# A screen of crystals that contain germanium for a given effective electron mass

We look for an effective electron mass of 0.357 mₑ, within 0.010 mₑ, among 10 crystals that contain germanium. Each candidate is calculated separately. The method is PBEsol, the program Quantum ESPRESSO 7.5. The atomic positions and cells had been relaxed with PBE before these runs. We already have the minimum direct gap for all candidates from earlier calculations. They are listed below.

| candidate | structure | minimum direct gap (eV) |
|---|---|---|
| SiGe5N8 | Pm | 2.1 |
| SrGeO3 | R32 | 1.5 |
| GeSnO4 | Cmmm | 0.6 |
| Si2GeSnO8 | C2 | 3.3 |
| Si3Ge3N8 | P-6 | 3.0 |
| Si9Ge5 | R3m | 0.8 |
| ZrGeO4 | P2_1/c | 2.3 |
| ZrGeO4 | Cmmm | 1.2 |
| Zn2GeSnO6 | R3 | 1.1 |
| MgGeN2 | Pna2_1 | 2.6 |

We choose the next candidate with a rule from earlier results. For crystals that contain germanium, the effective electron mass is mostly larger when the minimum direct gap is larger. We start with SiGe5N8. The result is 0.268 mₑ. This lies below the target. So we move to a larger minimum direct gap. Si3Ge3N8 has 3.0 eV and gives 0.359 mₑ. It is within the tolerance, so the search ends with this crystal.